**Setting the band gap of AlIn3P4 (P-43m) by adjusting the biaxial strain in the (001) plane**

I want the biaxial strain in the (001) plane at which AlIn3P4 (P-43m) has a band gap of 1.19 eV, to within 0.01 eV. To find it, I run WC calculations in GPAW 26.7.0. For the calculations, I am limited to -2.4, -1.2, 0, +1.2 and +2.4 %.

The first run, at -1.2 %, gives 1.21 eV. Since the result is too high and a single run shows no direction, I add a run at -2.4 %. It yields 1.23 eV. The straight line through the last two runs crosses the target at about 0.0 %. I therefore calculate at 0 %, the nearest setting, which yields 1.18 eV. I am now within the tolerance of the target and stop after three runs.